## Tuning WMoSe2S2 (single layer) to a wanted minimum direct gap by varying the strain along a shortest lattice vector under uniaxial stress

The question is at which strain along a shortest lattice vector under uniaxial stress the minimum direct gap of WMoSe2S2 (single layer) reaches 1.89 eV, within 0.01 eV. I answered it with HSE06 calculations in VASP. Before these calculations, the structures had been relaxed with a different method, PBE. Only the following settings are available for the runs: 0, +0.8, +1.6 and +3.2 %.

Starting at 0 %, the run gives 2.00 eV. Too high on the first try, and that try was already at one end of the range. So the remaining candidates all lie on one side, and the next run uses +0.8 %, giving 1.97 eV. Drawing a straight line through the last two points puts the target near +2.93 %. The closest setting I can use is +3.2 %, and it gives 1.88 eV. That is within the tolerance, so the search stops here.